Selecting from crystals of space group Fm-3m by formation energy

Using HSE06 in the unnamed plane-wave code, we calculate the formation energy of 11 crystals of space group Fm-3m one at a time until one comes to -2.4941 eV/atom, within 0.1000 eV/atom.

We already have the mean atomic mass for all candidates. These values are listed here.

| candidate | mean atomic mass (u) |
|---|---|
| CaSnF6 | 34.10 |
| Mg2Sc6C | 36.71 |
| Ba2RuBO6 | 48.25 |
| Sr2ZrPdO6 | 46.89 |
| VMo3 | 84.70 |
| KBaHf2O6 | 62.94 |
| Ba2TiTaO6 | 59.95 |
| TaMo3 | 117.20 |
| CaTiF6 | 25.24 |
| Cu7Au | 80.22 |
| NbMo3 | 95.19 |

The choice is guided by what earlier results show for crystals of space group Fm-3m, namely that a higher mean atomic mass mostly comes with a higher formation energy.

We calculate Cu7Au first and obtain -0.0200 eV/atom. The result lies above the target. We therefore move to CaSnF6, with a lower mean atomic mass of 34.10 u, and obtain -3.2096 eV/atom. A straight line through the last two results puts the target at a mean atomic mass of about 44.45 u. Of the candidates left, Sr2ZrPdO6 comes nearest (46.89 u), and it gives -2.4271 eV/atom. That matches -2.4941 eV/atom within the tolerance, so this crystal is the one sought, found after three runs.